### Selecting a crystal from films with (100) faces by its ionisation energy

Which of 8 films with (100) faces has an ionisation energy of 4.665 eV, within 0.100 eV? To answer this, the ionisation energy was calculated one candidate at a time using PBE in VASP 6.6.1. The band gap of each candidate is already known from earlier calculations and is listed in the table below.

| candidate | crystal structure | film | band gap (eV) |
|---|---|---|---|
| CdSb2(100) | Pna2_1 | 17.0 Å | 0.8 |
| HgWTeO6(100) | P-42_1m | 10.6 Å | 2.4 |
| Zn4CdSe5(100) | I-4m2 | 6.2 Å | 1.6 |
| HfTiO4(100) | C2/m | 6.1 Å | 2.0 |
| ZrHfTi2O8(100) | I-4m2 | 6.8 Å | 3.1 |
| GeO2(100) | rutile | 4.5 Å | 2.5 |
| Ga3Sb2As(100) | Imm2 | 4.3 Å | 1.1 |
| Cd3Te2S(100) | I-4m2 | 4.5 Å | 1.6 |

Since earlier results for films with (100) faces show that a larger band gap generally comes with a higher ionisation energy, this was used as a guide in the search. The first candidate is HgWTeO6(100), whose ionisation energy comes out as 7.515 eV. This is too high, so the next candidate should have a smaller band gap: CdSb2(100), with a band gap of 0.8 eV, which gives 4.456 eV. From a linear estimate based on the last two results, the target lies at a band gap of about 0.9 eV. I therefore chose Ga3Sb2As(100), the nearest remaining candidate with 1.1 eV, which gives 4.946 eV. Because none of the untried candidates has a band gap between 0.8 eV and 1.1 eV, which is where the results and the search rule place the wanted crystal, we stopped after three runs. The closest value belonged to CdSb2(100), namely 4.456 eV.